SnO2 (I4_1/amd): finding the biaxial strain in the (100) plane that gives the wanted band gap

To find the biaxial strain in the (100) plane at which the band gap of SnO2 (I4_1/amd) comes to 1.918 eV, give or take 0.030 eV, I did a series of PBE runs in GPAW 26.7.0. I used structures that had already been relaxed with PBEsol. Runs are possible at -4.5, -3, -1.5 and 0 % and at no other settings.

Starting at 0 %, I get 1.380 eV. The next run uses -3 % and gives 1.740 eV. I chose it because the first run, made at the extreme setting, gave a result that was too low, so only settings on one side were left.

By a straight line through the two latest results the target lies at about -4.5 %. At -4.5 %, the closest available, I get 1.920 eV. This meets the target of 1.918 eV within the tolerance, and I stopped after three runs.

The table below lists every run from this page in the order they were done.

| strain (%) | band gap (eV) |
|---|---|
| 0 | 1.380 |
| -3 | 1.740 |
| -4.5 | 1.920 |